Screening of crystals of two elements for a given minimum direct gap

This section searches 11 crystals of two elements for a minimum direct gap of 6.069 eV ± 0.200 eV. Calculations use r2SCAN in VASP, one candidate at a time. Structure relaxation was carried out with PBEsol prior to the calculations reported here.

Each candidate is listed with its known mean atomic mass.

| candidate | structure | mean atomic mass (u) |
|---|---|---|
| Sc2O3 | R-3c | 27.58 |
| ZnSe | wurtzite | 72.18 |
| Ge3N4 | Fd-3m | 39.13 |
| Al4O5 | Cmcm | 20.88 |
| Nb2O5 | Pmm2 | 37.97 |
| Al2O3 | Ia-3 | 20.39 |
| CO2 | P6_222 | 14.67 |
| Al2S3 | R-3c | 30.03 |
| CaBr2 | Pnnm | 66.63 |
| Ga2O3 | R-3c | 37.49 |
| SiO2 | Cmce | 20.03 |

Trend used for selection, valid for crystals of two elements: a higher mean atomic mass usually goes with a smaller minimum direct gap, according to earlier results.

The search starts with Al2S3, which gives 3.216 eV. Too low. Next candidate with a lower mean atomic mass: CO2 (14.67 u), result 7.059 eV. A straight line through the last two results puts the target at a mean atomic mass of about 18.63 u. Of the candidates left, SiO2 comes nearest, at 20.03 u, and it gives 6.066 eV. The crystal sought has been found, after three runs.